At what share of S replaced by P does LaS (rock salt) attain a lattice parameter a of 5.80 Å, to within 0.01 Å? Calculations with PBEsol in VASP 6.6.1 are used to answer this. Calculations are available only at the following settings: 0, 25, 50, 75 and 100 %.

At 50 %, the initial calculation yields 5.89 Å. This is above the target, and a single run does not show in which direction to move. A second run is therefore made at 75 %, giving 5.93 Å. The previous step proved to be in the wrong direction, and a run at 25 %, on the opposite side, returns 5.85 Å. Although the change was in the right direction, the target was not reached. Continuing to 0 % yields 5.80 Å. This agrees with the target of 5.80 Å within the tolerance, and the search ends after four runs.

All runs of this study are tabulated below in the order of their execution.

```
share replaced (%),a (Å)
50,5.89
75,5.93
25,5.85
0,5.80
```